Solving for strain along [100] under uniaxial stress: the density of Sc2InN3 (Immm)

At which strain along [100] under uniaxial stress does the density of Sc2InN3 (Immm) reach 6.08 g/cm³, within 0.01 g/cm³? LDA calculations in CP2K answer this. Runs are possible at -3.6, -2.4, -1.2 and 0 %, and at no other setting.

We start at 0 % and obtain 6.00 g/cm³. The current result is too low. We use the fact that stretching a crystal usually lowers its density and choose −1.2 % as the next setting. This run gives 6.04 g/cm³. The linear estimate from the last two runs points to about −2.4 %. We run at −2.4 %, the closest available setting, and obtain 6.08 g/cm³. With this run the target 6.08 g/cm³ is met within the tolerance. The search is complete after three runs.